The target is an in-plane stress of -1.0 GPa for MgZnO2 (P3m1), within 0.2 GPa. The setting to vary is biaxial strain in the (0001) plane. Each run uses PBE in VASP. The settings at which a calculation may be performed are restricted to -1, -0.5, +0.5 and +1 %.

The search begins at +0.5 %. There the value is 1.0 GPa. So far the result was too high. It is known that more stretching needs more tensile stress. That pointed to -1 % as the next setting. The run gave -2.1 GPa. A straight line through the last two runs reaches the target at about -0.47 %. The nearest available setting is -0.5 %. It gives -1.0 GPa. This is within the tolerance. The search ends here.